This search looks for a crystal with a density of states near the Fermi level of 0.45 states/eV per atom, within 0.03 states/eV per atom, among 14 crystals that contain selenium. Each candidate in turn gets an optB88-vdW calculation in SIESTA 5.4.2. The crystal structures come from a prior relaxation with r2SCAN+D3(BJ).

For all candidates, the mean atomic mass is available beforehand, as listed below.

```
candidate  structure  mean atomic mass (u)
TiWSe3S         P3m1                 83.45
YNbTe2Se2      P-6m2                 99.16
GaAsTeSe2        R3m                 86.04
Pt3Te4Se2         Cm                139.29
Pt2SnSe6       P-3m1                109.19
TaWSe3S         P3m1                105.63
HfWSe3S         P3m1                105.22
HfTeSe        P2_1/m                128.35
NbWSe3S         P3m1                 90.95
NaGaTeSe      P6_3mc                 74.82
NbSnSe2S2       P3m1                 72.28
SnTeSe        P2_1/m                108.43
TiTeSe        P2_1/m                 84.81
ZrHfTeSe3       P3m1                105.70
```

The choice follows a trend in earlier results for crystals that contain selenium: where the mean atomic mass is higher, the density of states near the Fermi level is mostly lower. A calculation on SnTeSe opens the search and returns 0.17 states/eV per atom. This is too low, so the next candidate has a lower mean atomic mass: NbWSe3S, at 90.95 u. It gives 0.52 states/eV per atom. The last two results suggest, by a linear estimate, a mean atomic mass of about 94.45 u, so the next candidate is YNbTe2Se2 (99.16 u). Its result is 0.98 states/eV per atom. For YNbTe2Se2, the rule of thumb fails: the result moves away from the target. The mean atomic mass is therefore only a rough guide, and we keep searching. Since the value is too high, the next choice is TaWSe3S, with a higher mean atomic mass of 105.63 u. The calculation returns 0.46 states/eV per atom. With this result, the crystal matches the target, and the search finishes.